Adjusting the isotropic strain to set the shortest interatomic distance of Pd (fcc)

We seek the isotropic strain at which Pd (fcc) has a shortest interatomic distance of 2.724 Å, to within 0.006 Å, and determine it with PBE calculations in the unnamed plane-wave code. For this question the available settings are -3, -2.5, -2, -1.5, -1, -0.5, 0, +0.5, +1, +1.5, +2, +2.5 and +3 %, and the answer must be drawn from among them.

At 0 %, the starting point, the result is 2.790 Å. It helps here to recall that stretching the lattice lengthens the bonds. The value obtained so far is too high, so the next run uses −3 %, on the side this indicates, and yields 2.706 Å. A straight line through the last two points meets the target at about −2.36 %. The nearest available setting, −2.5 %, yields 2.720 Å. This lies within the tolerance of the target, so the search ends after three runs.